Which of 11 films that contain sulfur has a net spin moment per atom of 0.730 μB? A deviation of up to 0.040 μB is accepted. The net spin moment per atom is computed with PBE in Quantum ESPRESSO, for one crystal after another. Each candidate has a mean nearest-neighbour distance from earlier calculations. These values are collected in the following table.

<table>
<tr><th>candidate</th><th>crystal structure</th><th>film</th><th>mean nearest-neighbour distance (Å)</th></tr>
<tr><td>TiFeS2(10-10)</td><td>P-3m1</td><td>8.7 Å</td><td>2.3458</td></tr>
<tr><td>CrAgS2(11-20)</td><td>R3m</td><td>3.5 Å</td><td>2.3245</td></tr>
<tr><td>MnCdS2(100)</td><td>Pmn2_1</td><td>4.1 Å</td><td>2.3761</td></tr>
<tr><td>MnS(001)</td><td>rock salt</td><td>20.4 Å</td><td>2.5226</td></tr>
<tr><td>KMnS2(001)</td><td>C2/c</td><td>4.9 Å</td><td>2.5164</td></tr>
<tr><td>Ti2FeS4(001)</td><td>C2/m</td><td>10.5 Å</td><td>2.3736</td></tr>
<tr><td>MnS2(001)</td><td>Pa-3</td><td>5.5 Å</td><td>2.2409</td></tr>
<tr><td>V2SO3(100)</td><td>–</td><td>9 Å, S at the surface</td><td>1.9178</td></tr>
<tr><td>Ti3Nb3S2O10(100)</td><td>–</td><td>10 Å, S at the surface</td><td>2.0210</td></tr>
<tr><td>Cr3S4(001)</td><td>C2/m</td><td>16.2 Å</td><td>2.3188</td></tr>
<tr><td>NaCrSeS(11-20)</td><td>R3m</td><td>5.5 Å</td><td>2.4864</td></tr>
</table>

Earlier results for films that contain sulfur show that those with a larger mean nearest-neighbour distance mostly have a larger net spin moment per atom. This guides the choice of candidates.

The first candidate is Ti2FeS4(001). Its net spin moment per atom comes out as 0.394 μB.

The result lies below the target. The search moves to a larger mean nearest-neighbour distance. The next candidate is NaCrSeS(11-20), with 2.4864 Å. It yields 0.750 μB.

The target of 0.730 μB is met by this crystal. The search stops after two runs.